Our goal: tune the share of La replaced by Y until the volume per atom of La2Zr2O7 (Fd-3m) comes to 14.39 Å³, to within 0.06 Å³. Each run is a SevenNet-0+D3(BJ) calculation done in SevenNet. The list of possible settings is short: 0, 25, 50, 75 and 100 %. Nothing outside that list can be run.

We begin at 100 %, which gives 13.31 Å³. Since the first run sat at one end of the range and its value was already too low, there is only one direction left to go. So we move to 50 %, which gives 13.88 Å³.

If we draw a straight line through the last two points, it hits the target near 5 %. So we run at 0 %, the closest available setting, and get 14.42 Å³. That falls within the tolerance, so we are done.